**Selecting among crystals of space group Pa-3 by density**

Which of 9 crystals of space group Pa-3 has a density of 5.581 g/cm³, within 0.100 g/cm³? To answer this, the candidates are calculated one at a time with PBE in the unnamed plane-wave code.

The following table gives the mean atomic mass of every candidate. This property is known in advance.

```
candidate,mean atomic mass (u)
As,75
BeTe2,88
RuS2,55
PtSb2,146
MgF2,21
FeS2,40
GaP2,44
BeSe2,56
SnO2,50
```

Earlier results for crystals of space group Pa-3 show that those with a higher mean atomic mass mostly have a higher density. This guides the choice.

1. First, BeTe2 is calculated. The result is 6.297 g/cm³.
2. The value is too high. So the search moves to a lower mean atomic mass. The next candidate is As (75 u), which gives 5.529 g/cm³.

This is the crystal that was looked for. The search ends here.